The strain along [100] under uniaxial stress at which Al2SbP (P-4m2) reaches a given transverse strain

The target is a transverse strain of 0.6 % for Al2SbP (P-4m2), within 0.1 %. The setting to vary is the strain along [100] under uniaxial stress. Each run uses PBE in GPAW 26.7.0. Runs are possible only at -2.4, -1.2, +1.2 and +2.4 %.

The first run is at -1.2 %. It gives 0.3 %. The value so far is too low. We know that a crystal that is stretched in one direction usually shrinks across it. So the next setting is -2.4 %. It gives 0.6 %. That is close enough. The search took two runs.